For LaAl3C3 (P6_3/mmc), we search for the pressure that yields a lattice parameter a of 3.428 Å within 0.003 Å, running PBEsol calculations in Quantum ESPRESSO. Only the settings 0, 3, 6 and 9 GPa enter the calculations, so the answer must come from among them.

The first run, at 0 GPa, gives 3.472 Å.
The value so far is too high. Since pressure usually shortens the lattice parameters, the search moves to 6 GPa, which gives 3.427 Å.
This meets the target of 3.428 Å within the tolerance, so no further runs are needed.
From an interpolation between the runs, exactly 3.428 Å falls at about 5.87 GPa.